This section describes a search among 11 crystals that contain indium for a maximum zone-centre phonon frequency without LO shift of 653.19 cm⁻¹, with a tolerance of 20.00 cm⁻¹. Calculations are performed with PBEsol in the unnamed code, one candidate at a time.

For all candidates, the mean atomic mass is available in advance, as listed below.

```
candidate,mean atomic mass (u)
In3SbAs2 (P3m1),102.68
GaInS3 (P6_3/mmc),56.14
InAsS2 (P-6m2),63.47
Ga2InP3 (Imm2),57.86
GaInAsN (P3m1),68.37
Ga2In2Sb3As (Pmm2),101.16
GaIn2N3 (I-4m2),56.90
Al2GaInBAs5 (R3m),62.39
Y3ScAl4In4N12 (P3m1),43.62
Sc2In2BN5 (Cm),40.04
Al2In2SbAs3 (Pm),78.77
```

For crystals that contain indium, it is known from earlier results that a higher mean atomic mass is mostly accompanied by a lower maximum zone-centre phonon frequency without LO shift. This trend is used to select the next candidate.

1. For GaIn2N3, the first candidate, the calculated maximum zone-centre phonon frequency without LO shift is 608.04 cm⁻¹.
2. A lower mean atomic mass is sought in the next candidate because the last result lies below the target. This leads to GaInS3, with 56.14 u, which gives 369.12 cm⁻¹.
3. The result for GaInS3 moved away from the target, contrary to the rule of thumb, which shows that the mean atomic mass is not the only factor. The search is continued. A lower mean atomic mass is sought in the next candidate because the last result lies below the target. This leads to Sc2In2BN5, with 40.04 u, which gives 1107.78 cm⁻¹.
4. A linear estimate from the last two results places the target near a mean atomic mass of 49.95 u. The closest remaining candidate is Y3ScAl4In4N12, at 43.62 u, which yields 644.03 cm⁻¹.

The search ends here, since this crystal reaches the target of 653.19 cm⁻¹ within the tolerance after four runs.